Tuning the density of AgAuSb2 (Cmmm) by pressure

Problem: for AgAuSb2 (Cmmm), which pressure brings the density to 10.754 g/cm³ within 0.030 g/cm³? Each trial is an LDA calculation in VASP 6.6.1. Only the settings 0, 1.5, 3 and 4.5 GPa can be used for runs.

At 0 GPa, the first run gives 10.573 g/cm³. The value is too low. We know that pressure raises the density, so 3 GPa is the setting to try, and it yields 10.934 g/cm³. By a straight line through the last two runs, the target lies at about 1.5 GPa. Running 1.5 GPa, the closest available, yields 10.758 g/cm³. This is within the tolerance, and the search stops here, after three runs.